We are looking for a crystal with an electron affinity of 4.853 eV, give or take 0.070 eV, among 8 films that contain titanium. Each candidate is calculated in turn with PBEsol+U, using SIESTA 5.4.2. These runs used structures relaxed previously with PBEsol.

The band gap of each candidate is known from earlier calculations:

| candidate | crystal structure | film | band gap (eV) |
|---|---|---|---|
| ZrTiO4(010) | P2/c | 15.4 Å | 3.4 |
| TiSnO4(100) | Pmn2_1 | 4.6 Å | 1.7 |
| MgTi2O5(001) | Cmcm | 5.0 Å | 3.2 |
| BaSrTiSnO6(100) | I-4 | 11.3 Å | 2.4 |
| TiSiO4(100) | Cmmm | 9.4 Å | 1.1 |
| HfTiO4(100) | Pmn2_1 | 5.8 Å | 4.4 |
| TiGe2O6(001) | C2 | 17.3 Å | 3.9 |
| TiO2(010) | Pbca | 9.2 Å | 2.9 |

As a guide: in earlier results for films that contain titanium, a larger band gap usually came with a smaller electron affinity.

1. First up is HfTiO4(100), which gives 3.103 eV.
2. Since that is too low, TiO2(010) is run next for its smaller band gap (2.9 eV). It gives 4.883 eV.

This crystal is the one sought, and the search ends.